Calculations with PBE0@PBE in GPAW were used to find the thickness of a film with (10-10) faces that brings the minimum direct gap of ZnO (wurtzite) to 3.132 eV within 0.030 eV. The calculations used crystal structures that had been relaxed with PBE. Calculations are available only at 5.7, 8.5, 11.4 and 14.2 Å.

Starting at 11.4 Å, the calculation gives 3.215 eV.

As the value is above the target and its dependence on the setting is not yet known, a further run was made at 14.2 Å, yielding 3.138 eV. The deviation from the target of 3.132 eV is within the tolerance, and the search ends after two runs.